### Which thickness of a film with (11-20) faces gives WSiN2 (P3m1) the wanted surface energy

At which thickness of a film with (11-20) faces does the surface energy of WSiN2 (P3m1) reach 1.840 J/m², within 0.020 J/m²? We answer this with PBE calculations in GPAW. Only the settings 4.3, 5.8, 7.2 and 8.7 Å are available for runs.

The first run, at 5.8 Å, gives 1.891 J/m². Too high, but a single point does not tell the direction. The second run, at 8.7 Å, gives 1.748 J/m². The target is bracketed by 5.8 Å and 8.7 Å. A run at 7.2 Å gives 1.842 J/m². The value is close enough to the target, so the search ends after three runs.